# Searching crystals of space group P6/mmm for a given density

The search covers 11 crystals of space group P6/mmm and seeks a density of 14.2 g/cm³, within 0.5 g/cm³. Each step is one PBE calculation in VASP 6.6.1. Already known for every candidate is its mean atomic mass:

```
candidate  mean atomic mass (u)
SiC2F                        18
Ta2GaN3                      79
Ni2Os                       103
CaRu7                        93
Ta3Cd                       164
Al5Cl2                       29
PbB10                        29
Sr3Ta2O                     107
PrAl3Mo2                     69
Li2TiO2                      19
LiNbO3                       30
```

The choice uses a trend from earlier results for crystals of space group P6/mmm: where the mean atomic mass is higher, the density is mostly higher.

Starting with SiC2F, the calculation gives 2.9 g/cm³.

Since the value is too low, the next candidate has a higher mean atomic mass: Ta3Cd, with 164 u. Result: 14.2 g/cm³.

This crystal meets the target 14.2 g/cm³, and the search ends.